Using PBEsol in VASP, we calculate the Debye temperature of 14 crystals of two elements one by one until we find a value within 9.00 K of 343.14 K. The candidates and their known mean atomic mass are listed below.

```json
[
  {"candidate": "LiGa", "structure": "Fd-3m", "mean atomic mass (u)": 38.3},
  {"candidate": "AlPt", "structure": "P2_13", "mean atomic mass (u)": 111.0},
  {"candidate": "Co7Pt", "structure": "Fm-3m", "mean atomic mass (u)": 76.0},
  {"candidate": "ZnAg", "structure": "R-3m", "mean atomic mass (u)": 86.6},
  {"candidate": "Si3Ge", "structure": "P3m1", "mean atomic mass (u)": 39.2},
  {"candidate": "BiSb3", "structure": "Fm-3m", "mean atomic mass (u)": 143.6},
  {"candidate": "RhW", "structure": "P4/mmm", "mean atomic mass (u)": 143.4},
  {"candidate": "Ti2Zn", "structure": "P6_3/mmc", "mean atomic mass (u)": 53.7},
  {"candidate": "Ta2Nb", "structure": "CdI2 type", "mean atomic mass (u)": 151.6},
  {"candidate": "KW3", "structure": "Fm-3m", "mean atomic mass (u)": 147.7},
  {"candidate": "PtS", "structure": "P4_2/mmc", "mean atomic mass (u)": 113.6},
  {"candidate": "CuRh3", "structure": "P-6m2", "mean atomic mass (u)": 93.1},
  {"candidate": "TaAl", "structure": "Cmmm", "mean atomic mass (u)": 104.0},
  {"candidate": "MgSc", "structure": "CsCl type", "mean atomic mass (u)": 34.6}
]
```

In earlier results for crystals of two elements, candidates with a higher mean atomic mass mostly showed a lower Debye temperature. That trend guides the selection here.

1. Starting with CuRh3, we obtain 421.89 K.
2. To bring the value down toward the target, we try a higher mean atomic mass. PtS, at 113.6 u, gives 231.23 K.
3. The last two results, joined by a straight line, indicate a mean atomic mass of about 101.6 u. The next candidate is therefore TaAl, whose mean atomic mass of 104.0 u is closest, and the calculation gives 343.20 K.

This is close enough to the target, and the search among the candidates ends here after three runs.